A search over crystals of the WC type for a chosen elastic constant C13

We search 10 crystals of the WC type for an elastic constant C13 of 130.27 GPa, allowing a deviation of 4.00 GPa. The calculations, one candidate at a time, use r2SCAN in the unnamed plane-wave code.

The following table shows the formation energy for each candidate, as obtained in earlier calculations.

```json
[
  {"candidate": "CuIr", "formation energy (eV/atom)": 0.13},
  {"candidate": "MoN", "formation energy (eV/atom)": -0.41},
  {"candidate": "WP", "formation energy (eV/atom)": -0.43},
  {"candidate": "WN", "formation energy (eV/atom)": -0.16},
  {"candidate": "MoC", "formation energy (eV/atom)": -0.22},
  {"candidate": "WC", "formation energy (eV/atom)": -0.23},
  {"candidate": "VN", "formation energy (eV/atom)": -1.36},
  {"candidate": "NbN", "formation energy (eV/atom)": -1.33},
  {"candidate": "NbP", "formation energy (eV/atom)": -1.10},
  {"candidate": "TaN", "formation energy (eV/atom)": -1.33}
]
```

The choice of candidates is guided by earlier results for crystals of the WC type, in which a higher formation energy mostly comes with a higher elastic constant C13.

The calculation for MoN, our first candidate, yields 240.40 GPa. The result lies above the target. Following the rule of thumb, we pick a crystal whose formation energy is lower, namely VN (−1.36 eV/atom), and obtain 131.00 GPa. This is the crystal we wanted, found after two runs.